# Finding the pressure that sets the transverse speed of sound of NiAs (NiAs type)

This search looks for the pressure at which NiAs (NiAs type) has a transverse speed of sound of 2.342 km/s, within 0.005 km/s. Each run uses PET-OMAD-S in UPET 0.3.1. Runs are available only at 0, 2, 4 and 8 GPa.

Run one is at 0 GPa and gives 2.320 km/s.

The starting setting was the most extreme one available. Its value fell short of the target. Settings on the far side do not exist, so the search moved the other way. With 2 GPa, the value is 2.343 km/s.

The search finished after two runs. The last result is within the tolerance.